Finding the biaxial strain in the (10-10) plane at which MgZn2O3 (P6_3mc) reaches a wanted mean nearest-neighbour distance

At which biaxial strain in the (10-10) plane does the mean nearest-neighbour distance of MgZn2O3 (P6_3mc) reach 2.004 Å, within 0.001 Å? We answer this with CHGNet 0.3.0 calculations in the chgnet package. Runs can be performed at 0, +1, +2 and +3 %, but not at any intermediate setting.

The first calculation, at +3 %, yields 2.011 Å. So far the value is too high. We know that stretching a crystal usually moves its atoms apart, so the search continues with +2 % and obtains 2.009 Å. The last two runs suggest, on a straight line, a setting of about −0.5 %. We use 0 % and get 1.999 Å. A linear estimate from the last two results points to about +1.0 %, so we run at +1 % and obtain 2.004 Å. This meets the target: at +1 %, the result is 2.004 Å, after four runs.